For Ga5InAs3P3 (Pm), the goal is a minimum direct gap of 0.49 eV within 0.01 eV, and the strain along [001] under uniaxial stress that gives it is sought through PBEsol calculations in Quantum ESPRESSO 7.5. Only the settings 0, +1, +2 and +3 % were available for the runs.

With the setting at 0 %, the first result is 0.60 eV.
Starting at the edge of the range produced a result that was too high. The search therefore continues on the one remaining side with +2 %, for which the calculation gives 0.49 eV.
This is within the tolerance, and the search ends after two runs.